The electron affinity of LiTaO3 (R-3) as a function of thickness of a film with (0001) faces

The aim was to find the thickness of a film with (0001) faces at which the electron affinity of LiTaO3 (R-3) came to 2.275 eV, within 0.006 eV. The runs used PBE in CP2K 2026.2. Only a fixed set of settings was available for the simulations: 4.8, 9.7, 14.5 and 19.3 Å.

The search began at 19.3 Å, which gave 2.323 eV. An extreme setting opened the search and produced a value above the target. The next step therefore went the only way left, to 14.5 Å, where the result was 2.305 eV.

That step went the right way but not far enough, so the next run was at 4.8 Å, further on. It gave 2.210 eV. The target lay between the results at 4.8 Å and 14.5 Å, so the next run was at 9.7 Å, between them. It gave 2.276 eV. This matched 2.275 eV closely enough, and the search was complete.